We look for the biaxial strain in its plane at which HfS3 (single layer) has a band gap of 1.31 eV, within 0.01 eV, and run PBE calculations in PySCF 2.15.1 to find it. We take the crystal structures from relaxations carried out with r2SCAN. A run is possible at 0, +0.8, +1.6 and +2.4 %, and at no setting in between or beyond.

The first run, at 0 %, gives 1.22 eV. The search opens at the extreme setting, and the result falls short of the target. Settings on one side are all that is left, and the next run, at +1.6 %, yields 1.28 eV. The last two runs, joined by a straight line, point to about +2.40 %. The closest available setting, +2.4 %, gives 1.31 eV. That matches the target of 1.31 eV within the tolerance, and the search ends after three runs.